The task is to pick, from 13 crystals of space group I-4, a crystal with an effective hole mass of 0.32 mₑ within 0.03 mₑ. We calculate the effective hole mass with PBEsol in SIESTA 5.4.2, one candidate at a time. For each candidate the band gap is already known from earlier calculations. These values are collected below.

| candidate | band gap (eV) |
|---|---|
| BaMo2PbO8 | 3.082 |
| MgZn4O5 | 1.287 |
| Al2GaBN4 | 2.993 |
| Ga4SeC2S | 1.411 |
| YPS4 | 1.311 |
| ZnAlGaSe4 | 2.048 |
| InPS4 | 2.107 |
| ScPS4 | 1.172 |
| In2CdSe4 | 0.813 |
| ZnHgSiSe4 | 1.147 |
| LiAgB2S4 | 1.933 |
| GaInHgTe4 | 0.729 |
| LaPS4 | 1.276 |

Earlier results for crystals of space group I-4 show that those with a larger band gap mostly have a larger effective hole mass. This guides the choice of the next candidate.

Starting with Al2GaBN4, we obtain 0.63 mₑ. The result is too high. Following the rule of thumb, we pick ZnAlGaSe4, which has a smaller band gap of 2.048 eV, and obtain 0.34 mₑ. This is the crystal that was sought, so the search ends here.